**Biaxial strain in the (001) plane and the volume per atom of Mo2SeS3 (P2_1/m)**

The aim was to find the biaxial strain in the (001) plane that brings the volume per atom of Mo2SeS3 (P2_1/m) to 18.9 Å³, within 0.1 Å³. I calculated it with rev-vdW-DF2 in VASP 6.6.1. The answer has to come from runs at -2.4, -1.2, 0, +1.2 and +2.4 %, as I cannot run at any other setting.

A first calculation at 0 % gives 18.6 Å³. So far the value is too low. Since stretching a crystal usually gives it more volume, I moved to +1.2 %, which gives 18.9 Å³. With this result the search is finished, after two runs in total.